Exercise: setting the lattice parameter a of Ni3Pd (Fm-3m) by changing the pressure

At which pressure does the lattice parameter a of Ni3Pd (Fm-3m) reach 5.7511 Å, within 0.0060 Å? We answer this with MEAM calculations in LAMMPS. The available runs cover 0, 3, 6 and 12 GPa, and no other settings.

Our first run is at 0 GPa. The result is 5.7791 Å. At this point the result is too high, and pressure usually shortens the lattice parameters. The search therefore continues with 6 GPa, which yields 5.7194 Å.

Drawing a straight line through the last two results, we expect the target at about 2.8 GPa. We run at the closest available setting, 3 GPa, and get 5.7480 Å. We are within the tolerance now, so the search stops here after three runs.